We want a crystal among 14 crystals of space group C2 whose maximum zone-centre phonon frequency without LO shift is 314.9 cm⁻¹ to within 30.0 cm⁻¹. Each candidate is calculated separately with PET-MAD-S 1.6 in UPET. The bulk modulus of every candidate is known from earlier calculations and listed below.

```
candidate,bulk modulus (GPa)
Y4N3F3,103
In2Ag2SeS3,50
Cd2Sn2Sb3P,45
TiTaSi2Ge2,144
Mg10TlPb,40
Hf3WSi2,155
Cd2Ge2AsP3,68
TiTaSi3Ge,147
TaNb2CN2,266
Cd2Si2Sb3P,54
Si2Ge3SnN8,213
Mg10InTl,40
Si2Ge3PbN8,202
HfSi2Ge3N8,176
```

Earlier calculations on crystals of space group C2 show bulk moduli and maximum zone-centre phonon frequencies without LO shift rising mostly together: a higher bulk modulus tends to come with a higher maximum zone-centre phonon frequency without LO shift. The search relies on this.

1. The first calculation, for Mg10InTl, gives a maximum zone-centre phonon frequency without LO shift of 255.3 cm⁻¹.
2. Since the value falls short of the target, we pick Cd2Si2Sb3P, with a higher bulk modulus of 54 GPa. Its result is 430.6 cm⁻¹.
3. A linear estimate from the last two results places the target near a bulk modulus of 45 GPa. The closest candidate left is Cd2Sn2Sb3P, at 45 GPa, which yields 301.0 cm⁻¹.

This crystal is the one that was looked for, so the search ends after three runs.